Finding the strain along [001] under uniaxial stress that gives C (diamond) its desired volume per atom

Calculations with PET-OMat-S, performed in UPET 0.3.1, are used to locate the strain along [001] under uniaxial stress at which C (diamond) has a volume per atom of 5.671 Å³, within 0.005 Å³. Within this study, a crystal can be computed at -0.8, 0, +0.8 and +1.6 % only.

An initial run is made at 0 %, and it gives 5.705 Å³. It is well established that stretching a crystal usually gives it more volume. As the current result was too high, the setting −0.8 % was the sensible next choice, and it returned 5.671 Å³. The value is acceptably close to 5.671 Å³, and no further runs are required.